**Tuning the lattice parameter a of KSn2Cl5 (I4/mcm) by pressure**

Search over pressure for KSn2Cl5 (I4/mcm). Goal: lattice parameter a = 7.83 Å within 0.02 Å. Runs: r2SCAN, the unnamed code. Runs are available only at 0, 1, 2 and 4 GPa.

Run 1, at 0 GPa: 8.03 Å. Because pressure usually shortens the lattice parameters, a value that is too high calls for a step toward 2 GPa. Run at 2 GPa: 7.82 Å. This is within the tolerance around the target of 7.83 Å, so the search ends here after two runs. By interpolation, 7.83 Å falls at roughly 1.90 GPa.